# Determination of the share of Pt replaced by Sn at which PtSe2 (CdI2 type) attains a specified mean nearest-neighbour distance

The share of Pt replaced by Sn at which the mean nearest-neighbour distance of PtSe2 (CdI2 type) reaches 2.53 Å, within 0.01 Å, is sought. It is determined by calculations with PBE+D3(BJ) in the unnamed plane-wave code. Calculations are available only at the settings 0, 33.3, 66.7 and 100 %.

The search is begun at 33.3 %, where 2.55 Å is found. This is too high. Since one run does not show which direction to take, a second run is made at 66.7 %, giving 2.57 Å. Since the last step increased the distance to the target, the search is turned to 0 %, where 2.53 Å is obtained. The tolerance is met, and no further runs are needed. In all, three runs were made.